# Finding a crystal with a chosen elastic constant C11 among crystals that contain germanium

Here we have 10 crystals that contain germanium, and we look for one with an elastic constant C11 of 90 GPa, within 7 GPa. The elastic constant C11 is calculated for one candidate at a time with LDA in Quantum ESPRESSO. Here is the formation energy for each candidate, as found in earlier calculations:

\begin{tabular}{lrr}
\hline
candidate & structure & formation energy (eV/atom) \\
\hline
NiGe2 & fluorite & -0.23 \\
HfPtGe & half-Heusler & -1.02 \\
ZrPtGe & half-Heusler & -1.05 \\
AlAgGe & half-Heusler & 0.10 \\
TiNiGe & half-Heusler & -0.78 \\
Mg2Ge & antifluorite & -0.31 \\
AlCuGe & half-Heusler & 0.07 \\
ZrGe2SnO6 & P4/mmm & -1.82 \\
LiAlGe & half-Heusler & -0.35 \\
SiGe & P3m1 & 0.02 \\
\hline
\end{tabular}

Earlier results tell us something useful about crystals that contain germanium: when the formation energy is higher, the elastic constant C11 is mostly lower. This guides which candidate we pick.

Our first candidate, HfPtGe, gives 239 GPa.

The value is above the target. We move to a higher formation energy and pick AlCuGe, with 0.07 eV/atom, which gives 105 GPa.

To bring the value down, we go to a crystal with a higher formation energy: AlAgGe, at 0.10 eV/atom. This gives 88 GPa.

This crystal meets the target of 90 GPa, so no more candidates need to be checked. In total the search took three runs.